### Finding the biaxial strain in the (010) plane that gives InSbAsP (Pmm2) the wanted mean nearest-neighbour distance

At which biaxial strain in the (010) plane does the mean nearest-neighbour distance of InSbAsP (Pmm2) come to 2.70 Å, within 0.01 Å? We answer this with calculations using PET-OMAD-S in UPET. The settings available for the runs were -1.5, -0.75, 0, +0.75 and +1.5 %, and no others.

Starting with −1.5 %, we get 2.75 Å. With the first run at an extreme setting and its value too high, every remaining setting lies on one side of it. Of these, we take −0.75 % next, and it gives 2.74 Å. Going by a straight line through the last two runs, the target lies at about +2.25 %. So the next run is at +1.5 %, the nearest possible setting, which gives 2.70 Å. The result is within the tolerance, so the search is complete after three runs in total.